**Choosing the biaxial strain in the (001) plane that gives ScBSe3 (I-4m2) a wanted volume per atom**

We look for the biaxial strain in the (001) plane at which ScBSe3 (I-4m2) has a volume per atom of 21.25 Å³. A deviation of up to 0.07 Å³ is accepted. The calculations use PBE in VASP 6.6.1. We can run calculations at the following settings only: -1.5, 0, +1.5 and +3 %.

The first setting tried is 0 %. The calculation gives 20.75 Å³.

The last value was too low. It is known that stretching a crystal usually gives it more volume. We therefore try +3 %. With this setting the result is 21.75 Å³.

The last two runs define a straight line. That line meets the target at about +1.5 %. The next run is at the nearest available setting, +1.5 %, and gives 21.27 Å³.

This is within the tolerance of the target. The search stops here.